The question here is at which pressure the mean nearest-neighbour distance of CoPtW2 (Pmm2) reaches 2.678 Å, to within 0.001 Å. We answer it with optB86b-vdW calculations in VASP 6.6.1. Runs were not possible at arbitrary settings. We could use 0, 2, 4 and 8 GPa and no others.

To start, we try 0 GPa, which gives 2.687 Å.

The result so far is too high. Since pressure usually brings the atoms closer together, the next setting should lie on the side that corrects this, so we ran 2 GPa, which gave 2.681 Å.

We are closer but not there yet. Continuing in the same direction to 4 GPa, we find 2.676 Å.

The search ends without a setting that meets the target. The target of 2.678 Å lies between the results for 2 GPa and 4 GPa, which are neighbouring settings, but neither result is within the tolerance. The closer of the two is 4 GPa, with 2.676 Å. A straight line between the two results reaches the target at about 3.2 GPa.

The next table gathers the runs from this section in the sequence in which they were done.

```
pressure (GPa)  mean nearest-neighbour distance (Å)
0                                             2.687
2                                             2.681
4                                             2.676
```